Searching crystals that contain silicon for a chosen minimum direct gap

We look for a crystal among 14 crystals that contain silicon whose minimum direct gap is 1.903 eV, within 0.200 eV. The minimum direct gap is calculated with SCAN, using VASP, for one candidate after the other. Note the two steps: the structures were relaxed with PBE, and the properties were calculated afterwards with a different method.

Before the search begins, the mean atomic mass is known for every candidate. The table lists these values.

| candidate | mean atomic mass (u) |
|---|---|
| Si3N4 (Fd-3m) | 20.04 |
| Si2GeN4 (Cc) | 26.40 |
| Ga2SiGeO7 (Cm) | 32.01 |
| TiSi2O6 (C222) | 22.23 |
| Si4SnC5 (R3m) | 29.11 |
| SiGeO4 (P2_1/c) | 27.45 |
| Si2N2O (Cmc2_1) | 20.04 |
| SiGe2SnO8 (P2) | 35.00 |
| ZrHfSi2O8 (C222) | 37.82 |
| ZrSiO4 (F-43m) | 30.55 |
| HfTi2Si3C6 (P31m) | 35.88 |
| Si3Sn (R3m) | 50.74 |
| SnSiO4 (P-42_1m) | 35.13 |
| Si3SnO8 (C2/m) | 27.58 |

Earlier results for crystals that contain silicon show that those with a higher mean atomic mass mostly have a smaller minimum direct gap. We use this to guide the choice of the next candidate.

We begin with Si2N2O. Its minimum direct gap comes out as 5.376 eV.

Since the result is above the target, we look for a higher mean atomic mass. HfTi2Si3C6, at 35.88 u, gives 1.391 eV.

From a linear estimate, a mean atomic mass of about 33.84 u should hit the target. Of the remaining crystals, SiGe2SnO8 is closest at 35.00 u, and its result is 2.387 eV.

The value lies above the target. We therefore choose a crystal with a higher mean atomic mass, namely SnSiO4 (35.13 u), which gives 2.303 eV.

After four runs, the search ends without a match. From the results so far and the rule that guided the search, the crystal we are looking for should have a mean atomic mass between 35.13 u and 35.88 u. However, none of the untried candidates falls in that range. The closest result was that of SnSiO4, at 2.303 eV.